A search among crystals that contain oxygen for a prescribed elastic constant C11

The aim is to identify, from 9 crystals that contain oxygen, a crystal whose elastic constant C11 equals 137.86 GPa with a tolerance of 10.00 GPa. Candidates are calculated one after another with LDA in CP2K. The candidates are listed below together with their formation energy, as obtained in earlier calculations.

\begin{tabular}{lrr}
\hline
candidate & structure & formation energy (eV/atom) \\
\hline
ZnO & wurtzite & -1.6441 \\
CaHgSO & P6\_3mc & -1.6096 \\
CuO & rock salt & -0.6545 \\
PbTiO3 & P4mm & -2.5883 \\
YAlO3 & cubic perovskite & -3.6082 \\
ZnO & zinc blende & -1.6390 \\
ScAlSb2O6 & R3m & -2.4239 \\
YTiO3 & cubic perovskite & -3.3831 \\
Cd2BiSbO6 & R3 & -1.2979 \\
\hline
\end{tabular}

For crystals that contain oxygen, earlier data suggest that the elastic constant C11 is mostly lower where the formation energy is higher, which is used to direct the search.

We begin with ScAlSb2O6, for which the elastic constant C11 is 224.59 GPa. As this exceeds the target, a crystal with a higher formation energy is chosen next: CaHgSO, with -1.6096 eV/atom, which gives 110.55 GPa. The last two results, joined by a straight line, point to a formation energy of about -1.8046 eV/atom. Among the candidates left, ZnO (wurtzite) is nearest, with -1.6441 eV/atom, and gives 214.22 GPa. Since the result lies above the target, the next candidate should have a higher formation energy. The choice is ZnO (zinc blende) (-1.6390 eV/atom), giving 183.81 GPa. On the basis of the results obtained and the rule guiding the search, the sought crystal is expected to have a formation energy between -1.6390 eV/atom and -1.6096 eV/atom. None of the remaining untested candidates falls within this interval, and the search therefore ends without a match after four runs. The closest result was obtained for CaHgSO, at 110.55 GPa.